Using r2SCAN in GPAW 26.7.0, I searched for the biaxial strain in its plane at which GaInSeS (single layer) has an effective hole mass of 2.77 mₑ, to within 0.01 mₑ. The available runs cover -1, -0.5, 0, +0.5 and +1 % and nothing in between.

The first run, at -1 %, gives 3.04 mₑ. My first run used a setting at one end of the available range, and the value came out too high. That left only the settings on one side. I ran 0 % next, and it gave 2.86 mₑ. Drawing a straight line through the last two results puts the target at about +0.50 %. At +0.5 %, the nearest setting I can use, the result is 2.80 mₑ. That moved toward the target without reaching it. Next is +1 %, further on, which gives 2.77 mₑ. That is within the tolerance, so I ended the search here after four runs.